Which of these 8 crystals of space group P-4m2 reaches a lattice parameter a of 3.995 Å, within 0.040 Å? Candidates are calculated singly with r2SCAN+D4 in the unnamed plane-wave code. For each candidate, the mean atomic mass is given:

| candidate | mean atomic mass (u) |
|---|---|
| Bi2SI2O | 119.97 |
| In2O3 | 55.53 |
| Bi2SBr2O | 104.30 |
| Bi2SCl2O | 89.49 |
| CdHg3Te4 | 153.07 |
| AlGa2AsN4 | 37.17 |
| GaInN2 | 53.14 |
| GaAlAs2 | 61.64 |

Earlier results for crystals of space group P-4m2 show that a higher mean atomic mass mostly goes with a larger lattice parameter a. This guides the choice. We start with AlGa2AsN4: 3.204 Å. This is too low, so a crystal with a higher mean atomic mass comes next: Bi2SBr2O, with a mean atomic mass of 104.30 u. It gives 4.237 Å. Linear estimate from the last two results: a mean atomic mass of about 88.57 u. The closest remaining candidate is Bi2SCl2O, at 89.49 u. It gives 4.199 Å. This is too high, so a crystal with a lower mean atomic mass comes next: GaAlAs2, with a mean atomic mass of 61.64 u. It gives 3.999 Å. The search ends here: this crystal is the one sought, after four runs.